For MoS2 (P6_3/mmc), the biaxial strain in the (0001) plane is sought at which the electronic permittivity amounts to 11.72, with a tolerance of 0.03. Calculations with r2SCAN+D3(BJ) in the unnamed code serve to find it. The settings open to calculation are restricted to -1.6, -0.8, 0, +0.8 and +1.6 %.

The search is begun at 0 %, where 11.83 is obtained.

The result lies above the target, and one run does not indicate the direction of change. A second run is therefore made at -0.8 %, giving 11.70.

This value lies within the tolerance of the target, so the search is concluded after two runs.

Interpolation between the runs places the exact value of 11.72 at about -0.677 %.